The task here is to find the pressure at which CdFe4PbB4 (Cmmm) has a lattice parameter c of 5.7211 Å, allowing 0.0070 Å either way. The calculations use PBE in VASP. For this question, I am limited to 0, 4, 8 and 16 GPa.

My first run is at 0 GPa. The result is 5.7576 Å. My result is too high at this point. Since pressure usually shortens the lattice parameters, the next setting should be 8 GPa. It gives 5.6797 Å.

If I draw a straight line through the last two results, it meets the target near 3.7 GPa. I run the closest available setting, 4 GPa, and obtain 5.7164 Å. This is within the tolerance, so the search ends here.